Which of 12 crystals that contain tin has a band gap of 2.512 eV, within 0.100 eV? We calculated the band gap for one candidate at a time with PBE in GPAW. The geometries used here come from an earlier relaxation with PBEsol. The table lists the known mean atomic mass of every candidate.

| candidate | structure | mean atomic mass (u) |
|---|---|---|
| ZrHfTiSnO8 | C222 | 47.0 |
| InCo3SnS2 | R-3m | 67.8 |
| InAg9Sn2 | P2 | 110.3 |
| Ge2SnTe2Se | P3m1 | 99.7 |
| ZrTiSn2O6 | I4mm | 47.3 |
| BaSn2PbO6 | P4/mmm | 67.8 |
| ZnAl2SnN4 | Pm | 36.8 |
| Zn4Si2GeSnN8 | P1 | 38.8 |
| Si3Ge2SnN8 | Pm | 32.9 |
| BaAl2SnO6 | R32 | 40.6 |
| Ru2SnSeS2 | Pc | 77.3 |
| GeSnSeS | Pmc2_1 | 75.6 |

Earlier results for crystals that contain tin suggest that the band gap is mostly smaller where the mean atomic mass is higher, and the search uses this as a guide.

First up is ZnAl2SnN4: its band gap comes out at 0.822 eV. The value is too low, so the next candidate, Si3Ge2SnN8, has a lower mean atomic mass (32.9 u). It yields 2.539 eV. This meets the target of 2.512 eV, so it is the crystal in question.